Goal: a minimum direct gap of 1.735 eV for Ga4SnO8 (C2/m), within 0.030 eV, by varying the biaxial strain in the (100) plane. All runs use PBE in VASP. Calculations can be run at 0, +1.5, +3 and +4.5 % and at no other settings.

The first run, at 0 %, gives 1.889 eV. The first run was made at an end of the range, and its value exceeds the target. This leaves settings on one side only, and +3 %, run next, gives 1.556 eV.

The linear estimate from the last two runs is about +1.4 %. The next run uses the nearest available setting, +1.5 %, and gives 1.727 eV. The run at +1.5 % gives 1.727 eV, which meets the target of 1.735 eV. The search took three runs.